Search among 12 crystals that contain aluminium for a band gap of 7.226 eV, within 0.300 eV. Each band gap is calculated separately, with MN12-SX in VASP. The atomic positions and cells were relaxed with r2SCAN before this step.

The table gives the mean atomic mass, known for all candidates.

<table>
<tr><th>candidate</th><th>structure</th><th>mean atomic mass (u)</th></tr>
<tr><td>Al3Ir5</td><td>Cmmm</td><td>130.3</td></tr>
<tr><td>Al3Rh5</td><td>Cmmm</td><td>74.4</td></tr>
<tr><td>Al2CuIr</td><td>Cmme</td><td>77.4</td></tr>
<tr><td>AlPS4</td><td>I-4</td><td>31.0</td></tr>
<tr><td>AlGaSe2</td><td>I4/mcm</td><td>63.7</td></tr>
<tr><td>AlN</td><td>rock salt</td><td>20.5</td></tr>
<tr><td>AlGaTe2</td><td>I4/mcm</td><td>88.0</td></tr>
<tr><td>AlPO4</td><td>I-4</td><td>20.3</td></tr>
<tr><td>CaAl2C2</td><td>P-3m1</td><td>23.6</td></tr>
<tr><td>Al3Au5</td><td>Cmmm</td><td>133.2</td></tr>
<tr><td>AlPSe4</td><td>I-4</td><td>62.3</td></tr>
<tr><td>Al2CoCu</td><td>Cmme</td><td>44.1</td></tr>
</table>

Earlier data on crystals that contain aluminium help here. Those with a higher mean atomic mass tend to have a smaller band gap. So the mean atomic mass points to the next candidate. AlGaTe2 is calculated first. It gives 1.380 eV. Too low. Next comes a crystal with a lower mean atomic mass, AlPO4 (20.3 u). Result: 7.237 eV. This is the crystal that was sought.